### Matching the band gap of Al4Sb3P (P-43m) to a target through the strain along [111] under uniaxial stress

Question: which strain along [111] under uniaxial stress gives Al4Sb3P (P-43m) a band gap of 0.682 eV, to within 0.009 eV? Runs with VASP 6.6.1 at the PBEsol level settle it. The calculations are limited to 0, +1, +2 and +3 %.

First result: 0.792 eV, at 0 %. Since the first run was already at an end of the range and came out too high, all remaining settings lie on one side. +1 % is next and gives 0.743 eV.

A linear estimate from the last two runs puts the target at about +2.2 %, so we run the closest setting, +2 %, and get 0.685 eV. The target, 0.682 eV, is met within tolerance, and the search ends.